Finding the right product of resistivity and mean free path among crystals of the Cu3Au type

Our candidates are 12 crystals of the Cu3Au type. The goal is a product of resistivity and mean free path of 6.80 ×10⁻¹⁶ Ω m², within 0.30 ×10⁻¹⁶ Ω m². Each calculation uses PBEsol in VASP and covers one crystal. Here is the volume per atom of each candidate, as found in earlier calculations.

```
candidate  volume per atom (Å³)
TiRh3                     13.70
ZnPt3                     14.54
LuPt3                     16.15
Pd3Ru                     14.20
InAg3                     17.74
ScPt3                     15.44
AuSn3                     23.65
Ag3Pt                     16.08
FePd3                     13.99
Co3Pd                     11.57
CaPb3                     28.81
PdIr3                     14.17
```

We can lean on earlier results for crystals of the Cu3Au type. In those, crystals with a larger volume per atom mostly had a larger product of resistivity and mean free path. The choice follows this trend.

Our first calculation is for AuSn3. It gives 9.50 ×10⁻¹⁶ Ω m². We are above the target. So we look for a smaller volume per atom. InAg3, at 17.74 Å³, gives 9.06 ×10⁻¹⁶ Ω m². That is too high. So next we pick a crystal with a smaller volume per atom: ScPt3, at 15.44 Å³. It gives 10.24 ×10⁻¹⁶ Ω m². This is further from the target than before, even though ScPt3 was chosen by the rule of thumb. Clearly the volume per atom is not the only thing that matters. We keep going. We are above the target. So we look for a smaller volume per atom. TiRh3, at 13.70 Å³, gives 6.90 ×10⁻¹⁶ Ω m². So the search ends here, after four runs. This is the crystal we wanted.